Tuning the longitudinal speed of sound of Na2S (antifluorite) by share of Na replaced by K

Using UPET 0.3.1 with PET-OMAD-S, we searched for the share of Na replaced by K that brought the longitudinal speed of sound of Na2S (antifluorite) to 4.238 km/s, within a tolerance of 0.020 km/s. Only the settings 0, 62.5, 87.5 and 100 % were available for the calculations.

The search began at 87.5 %, which gave 4.296 km/s. As the value lay above the target and its dependence on the setting was not yet known, a second point at 100 % was calculated. It gave 4.248 km/s. This met the target of 4.238 km/s within the tolerance, completing the search after two runs.